## A screen of crystals of four elements for a chosen maximum zone-centre phonon frequency without LO shift

The task is to find, among 9 crystals of four elements, a crystal with a maximum zone-centre phonon frequency without LO shift of 2031.08 cm⁻¹ within 20.00 cm⁻¹. We calculate one candidate after another with SevenNet-0, using SevenNet.

The table below lists the volume per atom for each candidate, taken from earlier calculations.

| candidate | structure | volume per atom (Å³) |
|---|---|---|
| Ba3ZrHf2O9 | P4/mmm | 15.0 |
| HfNbPb2O6 | P4/mmm | 14.2 |
| YVCoAg | Amm2 | 18.9 |
| Ca2SbPSe6 | Fm-3m | 27.0 |
| ZnCd2HgTe4 | P3m1 | 34.7 |
| GdCN2F | Cmcm | 12.5 |
| GaIn4As2P3 | I-4m2 | 26.4 |
| VSn3TeS7 | R3m | 24.2 |
| SrCaPd4As4 | C2/m | 20.0 |

For crystals of four elements, earlier results link a larger volume per atom to a lower maximum zone-centre phonon frequency without LO shift in most cases, and this guides the choice. The first candidate is VSn3TeS7, and its maximum zone-centre phonon frequency without LO shift is 277.01 cm⁻¹. With the result below the target, we turn to a smaller volume per atom. The candidate HfNbPb2O6 has a volume per atom of 14.2 Å³ and gives 605.88 cm⁻¹. This is below the target, so we pick a crystal with a smaller volume per atom next: GdCN2F, with a volume per atom of 12.5 Å³. It gives 2039.20 cm⁻¹. The result falls within the tolerance, so this is the crystal the search is after.